Which of 10 films with (10-10) faces has a net spin moment per atom of 2.1 μB, within 0.1 μB? We compute the net spin moment per atom one candidate at a time with PBEsol in VASP. All crystal structures had been relaxed with PBE before these calculations. Below are the densities of states near the Fermi level of the candidates, as found in earlier calculations.

```json
[
  {"candidate": "Ti3Ag2PdGe3(10-10)", "crystal structure": "–", "film": "12 Å, Pd at the surface", "DOS within 0.2 eV of the Fermi level (states/eV per atom)": 0.80},
  {"candidate": "FeNi(10-10)", "crystal structure": "R-3m", "film": "5.8 Å", "DOS within 0.2 eV of the Fermi level (states/eV per atom)": 1.18},
  {"candidate": "NbMnAs2(10-10)", "crystal structure": "P-3m1", "film": "12.4 Å", "DOS within 0.2 eV of the Fermi level (states/eV per atom)": 0.73},
  {"candidate": "Ti3TlAg2Ge3(10-10)", "crystal structure": "–", "film": "12 Å, Tl at the surface", "DOS within 0.2 eV of the Fermi level (states/eV per atom)": 0.91},
  {"candidate": "Fe2Ni(10-10)", "crystal structure": "P-3m1", "film": "14.0 Å", "DOS within 0.2 eV of the Fermi level (states/eV per atom)": 1.15},
  {"candidate": "TiAgGe(10-10)", "crystal structure": "–", "film": "12 Å, Ag at the surface", "DOS within 0.2 eV of the Fermi level (states/eV per atom)": 0.83},
  {"candidate": "Ti3ZnAg2Ge3(10-10)", "crystal structure": "–", "film": "12 Å, Zn at the surface", "DOS within 0.2 eV of the Fermi level (states/eV per atom)": 0.70},
  {"candidate": "Ta4V2C3(10-10)", "crystal structure": "–", "film": "8 Å, V at the surface", "DOS within 0.2 eV of the Fermi level (states/eV per atom)": 0.72},
  {"candidate": "Ti4Ag(10-10)", "crystal structure": "–", "film": "13 Å, Ag at the surface", "DOS within 0.2 eV of the Fermi level (states/eV per atom)": 1.07},
  {"candidate": "CoRh(10-10)", "crystal structure": "R-3m", "film": "6.1 Å", "DOS within 0.2 eV of the Fermi level (states/eV per atom)": 1.62}
]
```

For films with (10-10) faces, earlier results mostly pair a higher density of states near the Fermi level with a larger net spin moment per atom, and this guides the search.

1. First up is NbMnAs2(10-10): 0.8 μB.
2. Too low. Next is Fe2Ni(10-10), with the higher density of states near the Fermi level of 1.15 states/eV per atom, giving 2.0 μB.

That is within tolerance. This crystal is the one looked for, and the search ends.